For 9 crystals that contain arsenic I look for a longitudinal speed of sound of 6.11 km/s, allowing 0.10 km/s. The longitudinal speed of sound is calculated in UPET 0.3.1 with PET-OMat-S, one candidate after another. I list the mean nearest-neighbour distance of each candidate as found in earlier calculations.

```
candidate     structure  mean nearest-neighbour distance (Å)
GaInBiAs            R3m                                 2.61
Al2In2AsN5          R3m                                 1.99
VMnAs2            P-3m1                                 2.50
Al4InAs2P3           Cm                                 2.43
Cu3AsSeS3           R3m                                 2.31
Al6SbAs5             Cm                                 2.50
Ti2V2Si4As3P       I4mm                                 2.55
Al3InBi3As           Cm                                 2.67
K2PdAs2            Cmcm                                 2.85
```

In earlier results for crystals that contain arsenic, crystals with a larger mean nearest-neighbour distance mostly had a lower longitudinal speed of sound. I rely on this when picking the next candidate.

GaInBiAs comes first and gives 3.39 km/s.

Too low. I therefore pick Cu3AsSeS3, whose mean nearest-neighbour distance is smaller at 2.31 Å, and obtain 4.65 km/s.

To bring the value up I take Al2In2AsN5, whose mean nearest-neighbour distance of 1.99 Å is smaller. It yields 6.06 km/s.

This crystal fits 6.11 km/s, and it ends the search after three runs.